In-plane stress of Si7Sn5 (P3m1) as a function of biaxial strain in the (10-10) plane

We want the biaxial strain in the (10-10) plane at which Si7Sn5 (P3m1) has an in-plane stress of 1.679 GPa, to within 0.200 GPa. The runs below use PET-OMAD-S in UPET 0.3.1. For this question, the choice is limited to -1.6, -0.8, +0.8 and +1.6 %, since those are the only settings at which runs are possible.

Run 1 is at -0.8 % and yields -0.859 GPa.
The current value is too low, and more stretching needs more tensile stress. This points to +1.6 % as the next setting. The run gives 1.725 GPa.
That meets the target within the tolerance, which ends the search after two runs.
An interpolation between the runs places an exact 1.679 GPa at about +1.557 %.